# Screening crystals of space group Cm by formation energy

Which of 11 crystals of space group Cm has a formation energy of −0.6901 eV/atom, within 0.1000 eV/atom? We calculate the formation energy candidate by candidate with r2SCAN in VASP 6.6.1. We take the mean nearest-neighbour distance of each candidate from earlier calculations and collect it in the table below.

```
candidate       mean nearest-neighbour distance (Å)
AlGa2InO6                                      1.85
Al6GaSbAs6                                     2.47
CaZrO3                                         2.09
Zn5HgTe6                                       2.66
Mg3ScAl3In2O12                                 1.93
WMo7N8                                         2.15
Al3InBi3As                                     2.64
Al2GaCd3As3Se3                                 2.49
CoPt6IrSi8                                     2.38
AlIn2BSb4                                      2.54
Ta5WN3                                         2.13
```

Earlier results indicate that, among crystals of space group Cm, the formation energy is mostly higher when the mean nearest-neighbour distance is larger. We let this guide the search. Candidate one is Al6GaSbAs6, which yields −0.5374 eV/atom. This is too high, so we take a crystal with a smaller mean nearest-neighbour distance next: CoPt6IrSi8, whose mean nearest-neighbour distance is 2.38 Å. It gives −0.6920 eV/atom. The target is met by CoPt6IrSi8, with −0.6920 eV/atom. In total we use two runs.